The task is to find the biaxial strain in the (001) plane at which the density of states near the Fermi level of CoSe (P4/nmm) reaches 1.19 states/eV per atom, within 0.01 states/eV per atom. Each run is a PBE+D3(BJ) calculation in GPAW 26.7.0. Runs are available only at the following settings: -2, -1, 0, +1 and +2 %.

The search starts at 0 %, where the result is 1.13 states/eV per atom. This is too low, and one run does not show which way to go. A second run at +2 % gives 1.23 states/eV per atom. The last two runs define a straight line that meets the target at about +1.2 %. The nearest possible setting, +1 %, yields 1.19 states/eV per atom. That lies within the tolerance, which ends the search.